The aim of this search is the pressure that brings the maximum zone-centre phonon frequency without LO shift of TiRu (CsCl type) to 231.35 cm⁻¹ within 0.50 cm⁻¹. All runs use PBE in VASP. For this question I am limited to the settings 0, 1.5, 3 and 4.5 GPa, and I cannot place runs between them.

At 0 GPa I get 220.39 cm⁻¹.
First run: extreme setting, value too low. Remaining settings lie on one side. Run at 1.5 GPa gives 224.02 cm⁻¹.
A straight line through the last two runs reaches the target at about 4.5 GPa. The nearest available setting is 4.5 GPa, which gives 231.08 cm⁻¹.
This meets the target within the tolerance, so I concluded the search after three runs.

The following table gathers the runs discussed above, listed in the sequence in which I performed them.

```
pressure (GPa),"max. phonon at Γ, no LO shift (cm⁻¹)"
0,220.39
1.5,224.02
4.5,231.08
```